This memo tracks a search: for Fe3NiP4 (Pm), what strain along [100] under uniaxial stress brings the density of states near the Fermi level to 0.40 states/eV per atom within 0.01 states/eV per atom? Each run uses PBE in GPAW 26.7.0. The geometries were taken as relaxed with PBEsol, a different method from the one used for these results. For this study, runs are limited to -1.5, 0, +1.5 and +3 %, with nothing in between.

Our first run is at +3 %. It comes out at 0.46 states/eV per atom. Run one was already at the end of the range, and the value was too high. That leaves one direction to go, so the next run used 0 %. Result: 0.37 states/eV per atom. A linear estimate from the last two points puts the target near +1.0 %, so we run the closest setting, +1.5 %, and get 0.40 states/eV per atom. Close enough to the target of 0.40 states/eV per atom, so we are done after three runs.

For reference, here are all the runs described above, in the order they were made:

\begin{tabular}{lr}
\hline
strain (\%) & DOS within 0.2 eV of the Fermi level (states/eV per atom) \\
\hline
3 & 0.46 \\
0 & 0.37 \\
1.5 & 0.40 \\
\hline
\end{tabular}